# Matching a required band gap within a set of crystals that contain indium

Let us find, among 12 crystals that contain indium, one whose band gap is 1.08 eV within 0.09 eV. We calculate the candidates one by one with mBJ in VASP 6.6.1. All crystal structures were first relaxed with PBE, and the calculations were then done on those structures. We already know the mean atomic mass of every candidate, as listed below.

```
candidate     structure  mean atomic mass (u)
InAlN2            I-42d                  42.5
Al2InSbAs2         Imm2                  73.4
Ga3In2N5            R3m                  50.9
Ga3InN4              Cm                  47.5
YScIn2N4            P-1                  52.4
AlGaInAs3            Cm                  72.7
Sc3InO6              R3                  34.6
GaInCu2Se4          I-4                  78.4
In2SbAs           P-4m2                 106.6
AlInBi2           P-4m2                 139.9
InAs        zinc blende                  94.9
YGaInN3            I4mm                  52.6
```

Earlier results for crystals that contain indium show that those with a higher mean atomic mass mostly have a smaller band gap. We use this to guide the choice.

We start with AlInBi2, which gives 0.00 eV. Since the result is too low, In2SbAs comes next. Its mean atomic mass of 106.6 u is lower. The calculation gives 0.00 eV. This is too low, so a crystal with a lower mean atomic mass is chosen next: GaInCu2Se4, with a mean atomic mass of 78.4 u. It gives 0.54 eV. Using a linear estimate through the last two points, we aim for a mean atomic mass of about 50.2 u. That leads us to Ga3In2N5, with 50.9 u, and the result is 1.26 eV. From the last two results, a straight line points to a mean atomic mass of about 57.8 u. Among those left, YGaInN3 is closest with 52.6 u. The calculation gives 1.04 eV. That matches the target of 1.08 eV, so the search ends with this crystal.